**Selecting among crystals of space group P4/mmm by maximum zone-centre phonon frequency without LO shift**

The question here is which of 13 crystals of space group P4/mmm has a maximum zone-centre phonon frequency without LO shift of 770.72 cm⁻¹, within 20.00 cm⁻¹, with the maximum zone-centre phonon frequency without LO shift calculated for one candidate at a time at the SevenNet-0 level in SevenNet.

The following table records the mean atomic mass, already known for every candidate.

```
candidate  mean atomic mass (u)
TaCrN2                    65.24
LaPb2BiO6                 85.83
K6IBrO2                   47.34
K2AlAuI6                 106.35
K2IBr                     71.25
BaCaRu2O6                 47.55
TiZn2Co                   59.39
Al4Ni3Ag                  48.98
Nb4WMo5                  103.52
Mg6GaSn                   41.78
Ca2VCoO6                  28.60
Zr2CuSbO6                 46.37
LiTi2GaO6                 26.84
```

Earlier results for crystals of space group P4/mmm point to a common trend: where the mean atomic mass is higher, the maximum zone-centre phonon frequency without LO shift is mostly lower. This relation guided the choice of candidates.

The first calculation, for BaCaRu2O6, returns 637.65 cm⁻¹.

The value lies below the target, which points to a candidate whose mean atomic mass is lower. For Ca2VCoO6, with 28.60 u, the result is 634.85 cm⁻¹.

The result for Ca2VCoO6 has moved away from the target, contrary to the rule of thumb, so the mean atomic mass is evidently not all that matters. As the result falls short of the target, the search turns to a crystal with a lower mean atomic mass, namely LiTi2GaO6 (26.84 u), and obtains 782.67 cm⁻¹.

The crystal thus satisfies the requirement, and the search concluded after three runs.